Finding the pressure at which Ru (hcp) reaches a target volume per atom

The aim is the pressure that brings the volume per atom of Ru (hcp) to 13.34 Å³, within 0.02 Å³. Calculations with r2SCAN in VASP answer this. Runs exist for 0, 3, 6 and 9 GPa and for no other setting.

A first run at 6 GPa gives 13.27 Å³.

Because pressure lowers the volume per atom, a value that is too low calls for 3 GPa. This gives 13.38 Å³.

Between the neighbouring settings 3 GPa and 6 GPa the result passes the target of 13.34 Å³, yet neither run is within tolerance. The nearest result is 13.38 Å³, from 3 GPa. Interpolating linearly gives about 4.1 GPa for the target.